Exercise: search 13 crystals that contain boron for a maximum zone-centre phonon frequency without LO shift of 973.9 cm⁻¹. The tolerance is 20.0 cm⁻¹. We calculate one candidate at a time with PET-OMAD-S in UPET. The following table lists the mean atomic mass of each candidate, which is known beforehand.

\begin{tabular}{lr}
\hline
candidate & mean atomic mass (u) \\
\hline
AlBSbN (R3m) & 43.4 \\
ScRh3B (Pm-3m) & 72.9 \\
GaCu2BS4 (I-4) & 42.0 \\
KCu2BN2 (I4/mmm) & 34.2 \\
LiCuB2C2 (Imm2) & 19.4 \\
AlB3N4 (P-43m) & 14.4 \\
AlInBN3 (Cm) & 32.4 \\
Ga3In2B3N8 (Pm) & 36.5 \\
AlIn4BAs6 (P3m1) & 78.9 \\
B2PN (P3m1) & 16.7 \\
BN (wurtzite) & 12.4 \\
GaBSb2 (P-4m2) & 81.0 \\
HfB2 (P6/mmm) & 66.7 \\
\hline
\end{tabular}

Earlier results give us a guide for crystals that contain boron. In them, the mean atomic mass and the maximum zone-centre phonon frequency without LO shift mostly move in opposite directions. So a higher mean atomic mass points to a lower maximum zone-centre phonon frequency without LO shift. The first candidate is AlInBN3. Its maximum zone-centre phonon frequency without LO shift comes out as 1191.4 cm⁻¹. Too high. Next comes AlBSbN, with a higher mean atomic mass of 43.4 u. It yields 838.4 cm⁻¹. A straight line through the last two results puts the target at a mean atomic mass of about 39.2 u. Of the remaining crystals, Ga3In2B3N8 comes nearest, with 36.5 u. It gives 970.2 cm⁻¹. This lies within the tolerance. The search therefore stops at this crystal.